Question: which of 13 crystals of space group P-6m2 has an elastic constant C11 of 425 GPa, within 6 GPa? The elastic constant C11 is calculated with PET-OMat-S+D3(BJ) in UPET, one candidate at a time. Earlier calculations give the following values of the volume per atom for the candidates.

```
candidate,volume per atom (Å³)
WMoTe2S2,20.5
GaInTeSe,29.5
Ga2TeSe,27.2
WMo3S8,17.5
MoTeSe,21.8
GaInSe2,26.9
InTe,35.2
Ca3Se2S,24.6
Al2TeSe,27.5
Ba3Se2S,34.9
CsZnAs,30.5
La2Se2S,33.9
B2PN,12.9
```

Trend for crystals of space group P-6m2 from earlier results: larger volume per atom, mostly lower elastic constant C11. The search follows this trend.

The first candidate is Ca3Se2S. Its elastic constant C11 comes out as 95 GPa. Below target, so the next choice is B2PN, with a smaller volume per atom of 12.9 Å³. It yields 425 GPa. This meets the target within the tolerance, and the search among the crystals ends here.